Among 12 aluminium vacancies, which one reaches a defect formation energy of 7.5 eV, to within 0.4 eV? Candidates are calculated one by one with PET-OMat-S in UPET.

Earlier calculations already give the maximum shift of a host atom for every candidate. These values are collected in the following table.

```json
[
  {"candidate": "Al5B2P7", "crystal structure": "Imm2", "defect": "Al vacancy (site 1 of 3), cell of 27 atoms", "max. shift of a host atom (Å)": 0.55},
  {"candidate": "Al5AsP4", "crystal structure": "Imm2", "defect": "Al vacancy (next to 1 As and 3 P), cell of 29 atoms", "max. shift of a host atom (Å)": 0.26},
  {"candidate": "Al3Ag", "crystal structure": "P4/mmm", "defect": "Al vacancy (next to 12 Al), −1% biaxial strain in the (001) plane, cell of 31 atoms", "max. shift of a host atom (Å)": 0.06},
  {"candidate": "ScAlN2", "crystal structure": "Cmmm", "defect": "Al vacancy, +1.6% biaxial strain in the (110) plane, cell of 31 atoms", "max. shift of a host atom (Å)": 0.26},
  {"candidate": "Al2GaInO6", "crystal structure": "R3", "defect": "Al vacancy (site 1 of 2), cell of 39 atoms", "max. shift of a host atom (Å)": 0.41},
  {"candidate": "KAlSiO4", "crystal structure": "P6_3", "defect": "Al vacancy, cell of 41 atoms", "max. shift of a host atom (Å)": 0.41},
  {"candidate": "Al3PN2", "crystal structure": "P3m1", "defect": "Al vacancy (site 3 of 6), cell of 35 atoms", "max. shift of a host atom (Å)": 0.42},
  {"candidate": "MgAl2", "crystal structure": "I4/mmm", "defect": "Al vacancy, cell of 26 atoms", "max. shift of a host atom (Å)": 0.08},
  {"candidate": "Ti2AlGa", "crystal structure": "Cmmm", "defect": "Al vacancy, +0.75% biaxial strain in the (100) plane, cell of 31 atoms", "max. shift of a host atom (Å)": 0.04},
  {"candidate": "Al5As4P", "crystal structure": "I-4", "defect": "Al vacancy (next to 4 As), cell of 29 atoms", "max. shift of a host atom (Å)": 0.13},
  {"candidate": "AlGa2Sb2P", "crystal structure": "P3m1", "defect": "Al vacancy, cell of 23 atoms", "max. shift of a host atom (Å)": 0.21},
  {"candidate": "ScAlGaN3", "crystal structure": "P3m1", "defect": "Al vacancy (site 2 of 2), cell of 35 atoms", "max. shift of a host atom (Å)": 1.64}
]
```

For aluminium vacancies, earlier results suggest that a larger maximum shift of a host atom mostly goes with a higher defect formation energy, and the choice of candidates follows this.

The Al vacancy in Al5B2P7 is calculated first and gives 3.4 eV. The value falls short, so I move to the Al vacancy in ScAlGaN3, where the maximum shift of a host atom is larger (1.64 Å). It gives 7.3 eV. The search is complete after two runs, since this crystal is the one that was looked for.